Finding a crystal with a given band gap among crystals of four elements

The question was which of 10 crystals of four elements had a band gap of 1.124 eV, within 0.100 eV. We calculated the band gap one candidate at a time, with LDA in CP2K. Before any of this, the crystal structures had been relaxed with r2SCAN. The table below gave the mean atomic mass of each candidate, known before the search started.

```
candidate    structure  mean atomic mass (u)
K2CaMgF6         Fm-3m                  25.7
MgMn6Ge3Sn3      P-6m2                  71.4
CaYCu3S4         P-43m                  49.8
ZrSnPb2O6          R3m                  72.0
InCuSeS             P1                  72.3
VMoSiGe3            Cm                  65.5
Y2VPO8           I-4m2                  32.3
Y2InCu3O6         C2/m                  48.3
ScAl2B5N8           Cm                  16.6
ZnCu2GeSe4         I-4                  72.6
```

For crystals of four elements, earlier results suggested that when the mean atomic mass was higher, the band gap was mostly smaller. That steered the choice.

1. The first candidate was ZnCu2GeSe4, and its band gap came out as 0.000 eV.
2. Since the result was below the target, we moved to a lower mean atomic mass and took VMoSiGe3 (65.5 u), which gave 0.000 eV.
3. The value was too low. Next came CaYCu3S4, a crystal with a lower mean atomic mass (49.8 u), and it gave 1.073 eV.

That result met the target, and we were done after three runs.